Question: which of 13 crystals of three elements reaches a shear modulus of 30.9 GPa, within 4.0 GPa? Candidates are taken one by one and calculated with PET-MAD-S 1.6 in UPET.

Earlier calculations give the following values of volume per atom for the candidates.

| candidate | volume per atom (Å³) |
|---|---|
| Al4Rh3Ru (Im-3m) | 13.264 |
| AgInTe2 (R3m) | 34.122 |
| Zr3Nb2C5 (I4/mmm) | 12.259 |
| CaSnSe2 (P4/mmm) | 26.839 |
| Pb2SbBr (P4/mmm) | 33.250 |
| AgAsF4 (Cmmm) | 15.908 |
| Cd6Te5Se (Cmmm) | 27.407 |
| In4N3F3 (C2) | 14.005 |
| CaCuN (P6_3/mmc) | 13.384 |
| KTaSe3 (cubic perovskite) | 26.229 |
| LiAgCl2 (R-3m) | 19.297 |
| Ga3Sb2P (Imm2) | 25.685 |
| Lu4As3P (Pm-3m) | 22.277 |

To choose among the candidates, we use what earlier results show for crystals of three elements: a larger volume per atom mostly comes with a lower shear modulus.

Candidate 1 is Cd6Te5Se. The calculation gives 26.1 GPa.

The value falls short, so the next choice is CaSnSe2, with a smaller volume per atom of 26.839 Å³. It comes out at 29.3 GPa.

That matches the target 30.9 GPa within the tolerance, and the search ends after two runs.